We search 9 crystals that contain platinum for an elastic constant C44 of 127.0 GPa within 4.0 GPa. The elastic constant C44 of each candidate is calculated separately with PBE in the unnamed plane-wave code.

The volume per atom of each candidate is known from earlier calculations. The values are listed below.

```
candidate,structure,volume per atom (Å³)
Li2GaPt,F-43m,14.0
Cu6PtAs,Fm-3m,13.1
AgPtSn2,P-3m1,22.5
CoPtSi4,R-3m,14.5
In2Pt,I4/mcm,21.2
PtRu5,P-6m2,14.1
Ni3Pt,Cu3Au type,12.2
LuScPt2Bi2,R3m,24.1
ScPt,CsCl type,18.0
```

For crystals that contain platinum, earlier results link the volume per atom to the elastic constant C44. Those with a larger volume per atom mostly have a lower elastic constant C44. The search makes use of this trend. For Cu6PtAs, the first candidate, the elastic constant C44 is 58.9 GPa. The value lies below the target. The next choice is Ni3Pt, with a smaller volume per atom of 12.2 Å³. It gives 123.2 GPa. The crystal therefore meets the target. No further candidates were examined.